Which of 15 single layers has an effective hole mass of 0.35 mₑ, within 0.08 mₑ? We answer this by calculating the effective hole mass of one candidate after another with PBE in GPAW. Values of minimum direct gap for all candidates, known from earlier calculations, are collected in the table below.

| candidate | minimum direct gap (eV) |
|---|---|
| PbCl2 | 3.638 |
| GeBi2Te3Se | 0.875 |
| LiBiBr4 | 2.679 |
| CuAuBr2O4 | 0.743 |
| PbBr2 | 3.151 |
| PbI2 | 2.840 |
| ZrSn2SeS5 | 1.009 |
| YSnSbTe4 | 0.609 |
| AlInCdS4 | 0.941 |
| Hf2TiSeS5 | 0.448 |
| PtO2 | 2.143 |
| Hf2TiSe2S4 | 0.394 |
| SnTe | 0.741 |
| HfSe2 | 1.491 |
| InI | 2.136 |

For single layers, earlier results indicate that the effective hole mass is mostly larger where the minimum direct gap is larger. This trend guides the search.

HfSe2 is calculated first and gives an effective hole mass of 0.18 mₑ. Since the result falls short of the target, the next candidate has a larger minimum direct gap. This is PtO2 (2.143 eV), which gives 2.75 mₑ. The value is too high. We therefore turn to InI, whose minimum direct gap is smaller at 2.136 eV, and obtain 0.29 mₑ. It is the crystal that was looked for, and the search ends here.